# Screening crystals of space group I4_1/amd for a chosen volume per atom

We now ask which of 13 crystals of space group I4_1/amd has a volume per atom of 13.635 Å³, within 0.500 Å³, calculating the volume per atom for one candidate at a time with LDA in CP2K. As a guide, the following table gives the known mean atomic mass of each candidate.

```json
[
  {"candidate": "CaGa2", "mean atomic mass (u)": 59.84},
  {"candidate": "ScNO4", "mean atomic mass (u)": 20.49},
  {"candidate": "LaVO4", "mean atomic mass (u)": 42.31},
  {"candidate": "YSbO4", "mean atomic mass (u)": 45.78},
  {"candidate": "Al", "mean atomic mass (u)": 26.98},
  {"candidate": "ScInN2", "mean atomic mass (u)": 46.95},
  {"candidate": "SnO2", "mean atomic mass (u)": 50.24},
  {"candidate": "ScSbO4", "mean atomic mass (u)": 38.45},
  {"candidate": "In", "mean atomic mass (u)": 114.82},
  {"candidate": "GeO2", "mean atomic mass (u)": 34.88},
  {"candidate": "SiO2", "mean atomic mass (u)": 20.03},
  {"candidate": "YVO4", "mean atomic mass (u)": 33.97},
  {"candidate": "YPO4", "mean atomic mass (u)": 30.65}
]
```

Earlier results for crystals of space group I4_1/amd show that those with a higher mean atomic mass mostly have a larger volume per atom, and this guides our choice among the candidates.

We start with CaGa2, whose volume per atom comes out as 21.209 Å³. Since the result is too high, ScNO4 comes next. Its mean atomic mass of 20.49 u is lower. The calculation gives 9.098 Å³. A linear estimate from the last two results places the target near a mean atomic mass of 35.23 u. Among those left, GeO2 comes closest with 34.88 u, and the calculation gives 10.122 Å³. To raise the result, a candidate with a higher mean atomic mass is selected: SnO2 (50.24 u), giving 13.290 Å³. With this result inside the tolerance, we have found the crystal we were looking for.